Picking, from films that contain sulfur, a crystal with a chosen surface energy

Using the unnamed code and r2SCAN+D4, the surface energy of 10 films that contain sulfur is calculated candidate by candidate until one reaches 0.834 J/m² within 0.010 J/m².

From earlier calculations we already have the mean nearest-neighbour distance for every candidate:

```
candidate         crystal structure    film  mean nearest-neighbour distance (Å)
MgCdS2(11-20)                  P3m1   4.0 Å                               2.3922
Ag2S3(100)                     Fdd2   9.0 Å                               2.2453
Cd2SeS(110)                   I-42d   8.4 Å                               2.5168
AgGaS2(110)                   I-42d  18.0 Å                               2.3196
InAg2BS4(100)                   I-4  11.1 Å                               2.1256
CaCu2S2(11-20)                P-3m1  15.4 Å                               2.4021
ZnBe3TeSe2S(010)                 Cm  15.2 Å                               2.2055
Ga4CdBi4S(010)                  R3m   6.6 Å                               2.6237
KAuS(100)                      Cmcm  15.7 Å                               2.6061
In2S3(10-10)                   R-3c   5.7 Å                               2.4234
```

To guide the choice, we use a trend from earlier results for films that contain sulfur: those with a larger mean nearest-neighbour distance mostly have a lower surface energy. We begin with KAuS(100) and obtain 0.295 J/m². As the value falls short of the target, the next candidate should have a smaller mean nearest-neighbour distance. This is InAg2BS4(100), at 2.1256 Å, which gives 0.834 J/m². This is the crystal we were looking for, so the search ends.